We look among 12 crystals of three elements for one with an effective hole mass of 0.60 mₑ, within 0.10 mₑ. The effective hole mass is calculated for one candidate at a time, with MS2 in VASP. Structural relaxation was done separately, with PBEsol. The table lists the minimum direct gap of each candidate, taken from earlier calculations.

```
candidate  structure  minimum direct gap (eV)
CaCO3           R-3c                    5.767
MgGeAs2       Pna2_1                    1.314
MgGeN2        Pna2_1                    2.990
Ga3InP4          R3m                    1.521
B2PN           P-4m2                    0.784
MgCO3           R-3c                    6.128
ScTaO4         P-4m2                    3.054
Y5GaN6         P-6m2                    1.193
GeSn3O8         C2/m                    1.264
Si4GeC5          I-4                    2.368
NaTlO2          R-3m                    0.862
MgGeP2        Pna2_1                    2.058
```

Among crystals of three elements, those with a larger minimum direct gap mostly have a larger effective hole mass, according to earlier results. The search uses this trend. We start with MgGeAs2. It gives 0.25 mₑ. Below the target, the search moves to a larger minimum direct gap and takes MgGeP2 (2.058 eV). This gives 0.40 mₑ. By a straight line through the last two points, the target lies near a minimum direct gap of 3.050 eV. We take ScTaO4, with 3.054 eV, and obtain 1.22 mₑ. A straight line gives about 2.301 eV for the minimum direct gap. Among the remaining crystals, Si4GeC5 (2.368 eV) is nearest. The result is 0.48 mₑ. Linear estimate: a minimum direct gap of about 2.479 eV. Nearest remaining candidate: MgGeN2, at 2.990 eV. Result: 0.56 mₑ. The result is close enough to 0.60 mₑ, so this is the crystal looked for.